### Selecting from crystals that contain aluminium a crystal with a required transverse speed of sound

The target is a transverse speed of sound of 3.48 km/s, within 0.05 km/s, among 11 crystals that contain aluminium. Calculations with PBEsol in VASP were done for one candidate at a time. For each of the candidates, the volume per atom is known from previous calculations. These values are given below.

\begin{tabular}{lrr}
\hline
candidate & structure & volume per atom (Å³) \\
\hline
Al3Ag & Cu3Au type & 16.41 \\
AlGa4As4P & Imm2 & 22.19 \\
AlGaSbAs & Pmm2 & 25.82 \\
TiAl2Rh & P4/mmm & 14.55 \\
Al2InPN2 & P3m1 & 15.17 \\
Zn3AlRh4 & Im-3m & 13.14 \\
Al7Sb2As4P & R3m & 24.28 \\
ScAlN2 & Pmmn & 9.82 \\
AlInAs2 & P-4m2 & 25.39 \\
AlIn2SbP2 & Imm2 & 26.46 \\
Lu2ScAlO6 & P4/mmm & 11.02 \\
\hline
\end{tabular}

Among crystals that contain aluminium, previous results show that the transverse speed of sound is mostly lower where the volume per atom is larger, so the choice was guided by the volume per atom.

First, AlInAs2 was calculated, and the result is 2.60 km/s.

The value is below the target, so the next candidate has a smaller volume per atom. This is AlGa4As4P (22.19 Å³), which gives 3.04 km/s.

The result falls short of the target, so Al3Ag was chosen for its smaller volume per atom (16.41 Å³). It gives 2.21 km/s.

Contrary to the rule of thumb, Al3Ag is further from the target, so other factors besides the volume per atom must play a part. The search continues. Since the result is too low, I moved to ScAlN2, whose volume per atom is smaller at 9.82 Å³, and this gives 6.23 km/s.

Based on a straight line through the last two results, the volume per atom needed is about 14.33 Å³. The closest remaining candidate is TiAl2Rh (14.55 Å³), giving 3.45 km/s.

This is within the tolerance, so this crystal is the one that was being looked for.